At which pressure does the effective hole mass of KCl (rock salt) reach 1.51 mₑ, within 0.02 mₑ? We answer this with r2SCAN+D3(BJ) calculations in GPAW 26.7.0. Only 0, 2, 4 and 8 GPa can be chosen as settings for a run.

We start at 4 GPa and obtain 1.38 mₑ. That is too low, and from a single run we cannot tell which way to go. A second run at 2 GPa gives 1.50 mₑ. This is close enough to 1.51 mₑ, so the search is complete after two runs.